The aim is to establish, by r2SCAN+D3(BJ) calculations in VASP, the biaxial strain in the (001) plane at which the volume per atom of NbS3 (P-1) equals 19.43 Å³ to within 0.04 Å³. Runs are limited to -1.6, -0.8, 0, +0.8 and +1.6 %, and no intermediate settings are available.

At 0 % the result is 18.99 Å³. It is known that stretching a crystal usually gives it more volume. As the present value is too low, the next run uses +1.6 %, which returns 19.40 Å³. This is within tolerance of the target, so the search ends after two runs.